### How biaxial strain in the (001) plane controls the volume per atom of HfVO4 (Pc)

At what biaxial strain in the (001) plane does the volume per atom of HfVO4 (Pc) reach 10.29 Å³, within 0.02 Å³? Calculations with PBEsol in VASP answer this. For this search, the available settings are -3, -2, -1 and 0 %. Values in between cannot be calculated.

The first run, at -3 %, gives 10.02 Å³. Here the result is too low. It is known that stretching a crystal usually gives it more volume. Following this, we try -2 %. It yields 10.14 Å³. By a straight line through the last two points, the target lies at about -0.8 %. The run at -1 %, the nearest setting, gives 10.25 Å³. The change helped, but the target is not reached yet. Next is 0 %, further along. It gives 10.37 Å³. At this point the search stops. Neither -1 % nor 0 % is within the tolerance, although 10.29 Å³ lies between their results. The two are neighbours. Closest is -1 %, with 10.25 Å³. Interpolating linearly gives about -0.7 % for the target.

All runs so far appear in the next table. They are given in the order in which they were made.

| strain (%) | volume per atom (Å³) |
|---|---|
| -3 | 10.02 |
| -2 | 10.14 |
| -1 | 10.25 |
| 0 | 10.37 |